The question addressed here is what strain along [010] under uniaxial stress gives SiGe2C (Pmm2) a transverse strain of 0.521 %, allowing a deviation of 0.050 %. It is answered by calculations with PBE in the unnamed plane-wave code. Results can be obtained at -2, -1, +1 and +2 %, but not at intermediate or further settings.

Starting at +1 %, the calculation returns -0.230 %. The result up to this point is too low. Given that a crystal that is stretched in one direction usually shrinks across it, the setting -2 % is taken next, and it gives 0.509 %. This agrees with the target of 0.521 % within the tolerance, and the search ends after two runs.